### Finding the biaxial strain in the (111) plane that gives CdO (rock salt) the wanted minimum optical phonon frequency

I want to find the biaxial strain in the (111) plane at which the minimum optical phonon frequency of CdO (rock salt) reaches 244.24 cm⁻¹, within 1.00 cm⁻¹, using SevenNet-0 calculations in SevenNet. My runs have to be done at one of -1.5, -0.75, +0.75 and +1.5 %.

The first run, at +1.5 %, gives 218.39 cm⁻¹.

My starting point was already at the end of the range, and the result there was too low. That leaves only one direction to go, so the next run was −0.75 %, which gave 241.13 cm⁻¹.

The last step went the right way but not far enough, so I went further, to −1.5 %. It gives 244.21 cm⁻¹.

Close enough to 244.24 cm⁻¹. Search done.